Reaching a chosen density in Si3GeC2 (Cc) by adjusting biaxial strain in the (001) plane

Our aim is to tune the biaxial strain in the (001) plane until the density of Si3GeC2 (Cc) equals 3.73 g/cm³ within 0.01 g/cm³, with every step computed using PBEsol in GPAW. A run is possible at each of -2.4, -1.2, 0, +1.2 and +2.4 %, and these are the only settings we can use.

A first calculation at 0 % returns 3.77 g/cm³. The result up to this point is too high. It is known that stretching a crystal usually lowers its density, so the setting has to be shifted accordingly, and with +1.2 % the calculation gives 3.70 g/cm³. The search ends without a suitable setting. The results for the neighbouring settings 0 % and +1.2 % lie on either side of the target of 3.73 g/cm³, but neither falls within the tolerance. The closer of the two is +1.2 %, with 3.70 g/cm³, and a straight line between the two results would reach the target at about +0.7 %.